For NiAs (NiAs type), the aim is to locate the pressure at which the density equals 8.24 g/cm³ within 0.03 g/cm³. The runs below were done with PET-OMat-S in UPET. For this question the available runs cover 0, 2.5, 5, 7.5 and 10 GPa only.

The first run, at 0 GPa, gives 7.72 g/cm³. Given that pressure raises the density, a result that is too low calls for a move toward 5 GPa. The run there gives 7.98 g/cm³.

Taking a straight line through the previous two runs, the target falls at about 10.0 GPa, and the closest setting that can be used, 10 GPa, produces 8.23 g/cm³. This meets the target of 8.24 g/cm³ within the tolerance, and the search is complete.